Finding a suitable density among crystals that contain niobium

Which of 12 crystals that contain niobium has a density of 7.2 g/cm³, to within 0.2 g/cm³? We calculate the density for one candidate at a time, using PBE in the unnamed code. The following table gives the mean atomic mass of each candidate. These values are already known.

```
candidate  structure  mean atomic mass (u)
Nb4As3P           C2                    78
NbCu3SeS3        R3m                    57
HfNbSiO6        Imm2                    44
NbAlN2         P-3m1                    37
NbSiO4          Cmmm                    31
YScNb2O8          P2                    37
NbMo            Cmmm                    94
TiNb4CN4         R3m                    49
Nb2Se3        P2_1/m                    85
Hf3NbC4         R-3m                    85
Nb2S5           P2/m                    49
NbCr3O8           Pm                    31
```

A helpful pattern from earlier results on crystals that contain niobium is that a higher mean atomic mass usually comes with a higher density. We follow it when choosing. The first candidate is TiNb4CN4. Its density comes out as 7.6 g/cm³. Since the value is too high, we look for a lower mean atomic mass. NbAlN2 has 37 u, and its result is 6.3 g/cm³. Fitting a straight line to the last two results, we expect the target near a mean atomic mass of 45 u. We try HfNbSiO6, the nearest remaining candidate at 44 u, and get 7.3 g/cm³. This is within the tolerance, so this crystal is the one we were looking for.